The biaxial strain in the (010) plane is sought at which SrCo2O3 (Cmmm) has a maximum atomic spin moment of 1.525 μB, with a tolerance of 0.006 μB. Calculations with PBE in VASP 6.6.1 decide the question. Calculations are available only at the following settings: -1.6, -0.8, 0, +0.8 and +1.6 %.

The first run, at 0 %, gives 1.507 μB. Result below target, direction unknown. Second run at +0.8 %: 1.526 μB.

The deviation from 1.525 μB is within the tolerance. The search is complete after two runs. Exact 1.525 μB: about +0.758 %, by interpolation between runs.